At which biaxial strain in the (0001) plane does PdPt (R-3m) attain a density of states near the Fermi level of 1.66 states/eV per atom (tolerance 0.01 states/eV per atom)? This is addressed with PBEsol calculations performed in Elk. Calculations are available only at the following settings: -3, -2, -1 and 0 %.

At 0 %, the initial calculation yields 1.82 states/eV per atom. With the first result, obtained at the end of the range, exceeding the target, the remaining candidates all lie on one side. -2 % follows and yields 1.74 states/eV per atom.

The target is not yet reached, though the direction is correct. At -3 % the result is 1.66 states/eV per atom. This lies within the tolerance, and the search ends.